## How biaxial strain in the (001) plane controls the density of SiSn (Cm)

For SiSn (Cm), the density depends on biaxial strain in the (001) plane. Which value gives 5.65 g/cm³, within 0.01 g/cm³? PBEsol calculations in GPAW decide. We may pick from 0, +1, +2 and +3 %. No other setting can be run.

The search begins at 0 %, with a result of 5.76 g/cm³. Here the result is too high. It is known that stretching a crystal usually lowers its density. Following this, we try +2 %. It yields 5.69 g/cm³. Next comes a linear estimate. The last two runs point to about +3.1 %. At +3 %, the closest setting, the result is 5.65 g/cm³. That is close enough to 5.65 g/cm³. The search stops after three runs.

For reference, every run is listed below in sequence.

| strain (%) | density (g/cm³) |
|---|---|
| 0 | 5.76 |
| 2 | 5.69 |
| 3 | 5.65 |